Sought: one of 9 crystals of space group R-3m with an elastic constant C33 of 97.2 GPa, within 10.0 GPa. Candidates are calculated one at a time with SevenNet-l3i5 in SevenNet 0.13.0. For each candidate, the mean nearest-neighbour distance from earlier calculations is:

```json
[
  {"candidate": "Al2Co3Cu3", "mean nearest-neighbour distance (Å)": 2.44},
  {"candidate": "InFe6Si", "mean nearest-neighbour distance (Å)": 2.40},
  {"candidate": "BaPd4O8", "mean nearest-neighbour distance (Å)": 2.12},
  {"candidate": "Ca3La3Pb2", "mean nearest-neighbour distance (Å)": 3.59},
  {"candidate": "Cs2Pb3Bi", "mean nearest-neighbour distance (Å)": 3.65},
  {"candidate": "ZrW3C4", "mean nearest-neighbour distance (Å)": 2.21},
  {"candidate": "Al2Cu3Ru3", "mean nearest-neighbour distance (Å)": 2.57},
  {"candidate": "Zr2NO", "mean nearest-neighbour distance (Å)": 2.28},
  {"candidate": "SrSnF4", "mean nearest-neighbour distance (Å)": 2.52}
]
```

Within crystals of space group R-3m, earlier results show mean nearest-neighbour distance and elastic constant C33 mostly moving in opposite directions, a larger mean nearest-neighbour distance with a lower elastic constant C33. This guides the search.

Starting with Cs2Pb3Bi gives an elastic constant C33 of 40.9 GPa. The value falls short of the target, so the next candidate has a smaller mean nearest-neighbour distance. Ca3La3Pb2, at 3.59 Å, gives 53.9 GPa. The value lies below the target, so SrSnF4 is chosen for its smaller mean nearest-neighbour distance, 2.52 Å. It yields 95.8 GPa. This meets the target within the tolerance, so the search ends here with this crystal.